I look for the strain along [010] under uniaxial stress that gives GeSn3O8 (Immm) a uniaxial stress of 4.3 GPa, within 0.4 GPa. Method: PBE, run in Quantum ESPRESSO. The available settings are -1.5, -0.75, +0.75 and +1.5 %, and nothing in between.

First run, at -0.75 %: -2.3 GPa. So far the result is too low. I know that more stretching needs more tensile stress. That points to +1.5 %, and there I got 4.1 GPa. This is close enough to 4.3 GPa. The search ends after two runs.